For GaB5P2N4 (Amm2), which pressure brings the density to 2.839 g/cm³, within 0.008 g/cm³? We calculate it with PBE+D3(BJ), using VASP. The settings we can actually compute are 0, 0.5, 1, 1.5 and 2 GPa, and no others.

At 0 GPa the result is 2.787 g/cm³. We are too low at the moment. We know that pressure raises the density. That points to 0.5 GPa, which gives 2.834 g/cm³. This is close enough to 2.839 g/cm³, within the tolerance. The search ends after two runs.